## Screening crystals of space group Pmn2_1 for a given density

Question: which of 13 crystals of space group Pmn2_1 reaches a density of 5.623 g/cm³, within 0.100 g/cm³? Candidates are taken one by one and calculated with PBE+D3(BJ) in CP2K 2026.2. The table below gives the known mean atomic mass of each candidate.

| candidate | mean atomic mass (u) |
|---|---|
| Cd2SeS | 84 |
| Al2AsP | 40 |
| In2PN | 69 |
| MgZnO2 | 30 |
| CuAgAs2S2 | 64 |
| BaCaH4 | 30 |
| SrCaH4 | 22 |
| CuSbBr2F2 | 64 |
| In2AsP | 84 |
| CuAgAs2Te2 | 96 |
| AlHO2 | 15 |
| LiAgF2 | 38 |
| Sb2SeSI2 | 101 |

Earlier results for crystals of space group Pmn2_1 show that those with a higher mean atomic mass mostly have a higher density. This guides the choice of the next candidate.

First calculated: CuSbBr2F2, giving 5.448 g/cm³. That is below the target, so the next candidate has a higher mean atomic mass: In2PN, at 69 u. It gives 5.613 g/cm³. The result is within the tolerance. This is the crystal we were searching for.